**Finding the biaxial strain in the (100) plane that gives Na3AsS4 (P-42_1c) a target strain normal to the plane**

For Na3AsS4 (P-42_1c) we ask which biaxial strain in the (100) plane gives a strain normal to the plane of −1.0 % within 0.1 %. The answer comes from a series of MACE-MPA-0 calculations carried out in MACE 0.3.16. Only -2.4, -1.2, +1.2 and +2.4 % can be chosen as settings for a run.

We start at +1.2 % and obtain −0.5 %.

So far the result is too high. We know that a crystal that is stretched in a plane usually gets thinner across it, and this tells us which side to move to. The next setting is +2.4 %, and it gives −1.0 %. Since this lies within the tolerance, we stop here.